Search over biaxial strain in the (0001) plane for the wanted density of AlCuTe2 (P3m1)

The question for AlCuTe2 (P3m1) is at which biaxial strain in the (0001) plane its density reaches 5.22 g/cm³, within 0.01 g/cm³. We are answering it with PET-MAD-S 1.6+D3(BJ) calculations in UPET 0.3.1. For now, the set of settings we can run is limited to -1, -0.5, 0, +0.5 and +1 %.

At 0 %, the starting point, the result is 5.30 g/cm³.

So far the result is too high. Since stretching a crystal usually lowers its density, we moved to +1 % next, and that gave 5.22 g/cm³. That is within the tolerance, so the search ends here after two runs.